## Dependence of the Fermi velocity of CrSb (NiAs type) on pressure

This section finds, by LDA calculations in FLEUR, the pressure at which the Fermi velocity of CrSb (NiAs type) comes within 0.1 ×10⁵ m/s of 3.1 ×10⁵ m/s. Structures: relaxed with PBEsol prior to the calculations reported here. Calculations are available only at 0, 5, 10 and 15 GPa.

Starting at 0 GPa, the value obtained is 3.8 ×10⁵ m/s.

The value from the first run, taken at the outermost setting, was too high. This left one side of the range open, and 10 GPa was tried next, with the result 3.2 ×10⁵ m/s. This is within the tolerance of the target, and the search ends.